## Search over biaxial strain in the (111) plane for the strain normal to the plane of TiCoSb (half-Heusler)

The aim was a strain normal to the plane of 2.100 % for TiCoSb (half-Heusler), with a tolerance of 0.200 %, reached by varying the biaxial strain in the (111) plane. All runs were done in UPET 0.3.1 at the PET-OMat-S level. Runs were available for -2.4, -1.2, +1.2 and +2.4 %, and only for these.

The first run, at +2.4 %, gave -1.897 %.

It is known that a crystal that is stretched in a plane usually gets thinner across it. With the value too low, -1.2 % was chosen next and gave 1.060 %.

A linear estimate from the last two runs put the target at about -2.5 %. The run was made at -2.4 %, the closest setting available, and gave 2.155 %.

The search ended here, since the result was within the tolerance.